I used LDA in VASP to find which of 14 films that contain cadmium reaches an electron affinity of 4.216 eV. The tolerance was 0.040 eV, and each run covered one candidate. The structures were not relaxed with the method used here. That step was done with PBE.

Earlier calculations give the band gap of each candidate. Here they are:

| candidate | crystal structure | film | band gap (eV) |
|---|---|---|---|
| Zn2CdSe2S(010) | Cm | 4.1 Å | 2.2 |
| Cd4SeS3(010) | Cm | 4.2 Å | 2.2 |
| Y4CdAs4S(11-20) | R3m | 9.0 Å | 1.1 |
| MgCdTe2(11-20) | R3m | 9.3 Å | 1.7 |
| Cd3SeS2(11-20) | P3m1 | 4.3 Å | 1.9 |
| ScInCdO4(11-20) | R3m | 8.7 Å | 1.4 |
| ZnCd2SeS2(11-20) | P3m1 | 8.3 Å | 1.5 |
| CdPdO2(110) | Pmna | 5.3 Å | 0.6 |
| HgCdTe2(11-20) | R3m | 9.4 Å | 0.8 |
| CdBiS2Br(110) | C2/m | 7.8 Å | 1.9 |
| CdS(110) | zinc blende | 18.8 Å | 1.1 |
| BeCdTeSe(11-20) | P3m1 | 12.5 Å | 1.4 |
| ZnCdTeSe(11-20) | R3m | 19.7 Å | 0.8 |
| HgCdSe2(11-20) | P3m1 | 4.4 Å | 1.6 |

I went by a trend seen in earlier results for films that contain cadmium. Those with a larger band gap mostly have a smaller electron affinity. The search began with HgCdSe2(11-20). That gives 4.316 eV. Too high, so I picked Cd3SeS2(11-20), whose band gap is larger at 1.9 eV. Its result is 4.235 eV. That matches the target of 4.216 eV. The search ends with this crystal, after two runs.